We want to find the pressure at which TaSbO5 (I4mm) has a lattice parameter c of 9.146 Å, allowing 0.060 Å either way. Each run is a calculation with PBE in CP2K 2026.2. Runs are available at 0, 5, 10 and 20 GPa and at no other settings.

Our starting point is 10 GPa, which gives 8.675 Å. It helps to recall that pressure usually shortens the lattice parameters. With the value too low, this points us toward 5 GPa, which gives 9.001 Å. Since the last step helped but fell short, the next run is at 0 GPa, further along. It gives 9.313 Å. This search does not succeed. The neighbouring settings 0 GPa and 5 GPa give results on either side of the target of 9.146 Å, but both are outside the tolerance. The closer result belongs to 5 GPa, at 9.001 Å. Joining the two results with a straight line, we would expect the target at about 2.7 GPa.